# Target band gap: a search among crystals that contain indium

The task is to find a crystal with a band gap of 1.889 eV, within 0.070 eV, among 9 crystals that contain indium. Calculations run one by one with PBEsol in VASP.

Table of formation energies, one per candidate, from earlier calculations:

```
candidate     structure  formation energy (eV/atom)
Al6GaInAs8           P1                      -0.383
Sc4InBN6             Cm                      -1.216
AlGa2InO6            Pm                      -2.104
YSc3Ga3In2N9       P31m                      -0.895
AlInS3              R32                      -0.813
InAgO              Cmme                      -0.317
Al2GaIn2As5        Imm2                      -0.305
In4Sb2AsP        P222_1                      -0.101
In5AgAu4             Pm                      -0.137
```

For crystals that contain indium, earlier results link formation energy and band gap. A higher formation energy mostly means a smaller band gap. The next candidate is chosen on that basis.

The search starts with YSc3Ga3In2N9, which gives 1.793 eV.

The result is below the target. Sc4InBN6 has a lower formation energy (-1.216 eV/atom) and is tried next. It gives 1.181 eV.

Sc4InBN6 went the wrong way. So the formation energy alone does not decide the result. The search continues. As the result lies below the target, AlGa2InO6 is chosen next for its lower formation energy of -2.104 eV/atom. It yields 1.891 eV.

The target was 1.889 eV. This crystal meets it. No further candidates are needed.